Share of P replaced by B needed to reach a target lattice parameter b in TaWMo2P4 (Pmm2)

The task is to find the share of P replaced by B at which TaWMo2P4 (Pmm2) has a lattice parameter b of 3.216 Å, to within 0.003 Å. The calculations use PBEsol in Quantum ESPRESSO. The data set covers the settings 0, 6.25, 12.5 and 25 % and no others.

The first run, at 25 %, gives 3.171 Å. Run one used an extreme setting and fell short of the target. With only one direction left to try, 6.25 % came next and gave 3.215 Å. This is within the tolerance, so the search ends here.